This section determines the pressure that brings the minimum direct gap of CaSn2PbO6 (P4/mmm) to 3.404 eV within 0.060 eV. The calculations use PBE in CP2K. Before these calculations, we relax the crystal structures with PBEsol. The setting must come from the list 0, 5, 10, 15 and 20 GPa, as these are the only values at which a run is possible.

The search opens with a run at 5 GPa. It yields 2.639 eV. The result lies below the target. Since a single run does not show the direction, we try 0 GPa next and obtain 2.262 eV. A straight line through the two latest runs meets the target near 15.1 GPa. The closest setting on offer is 15 GPa. It returns 3.299 eV. The last change points the right way without reaching the target, so we push on to 20 GPa. There we find 3.592 eV. The search ends without a setting inside the tolerance. The results for 15 GPa and 20 GPa, which are adjacent, bracket the target 3.404 eV. Of these, 15 GPa comes closest and gives 3.299 eV. Interpolating linearly between them yields about 16.8 GPa for the target.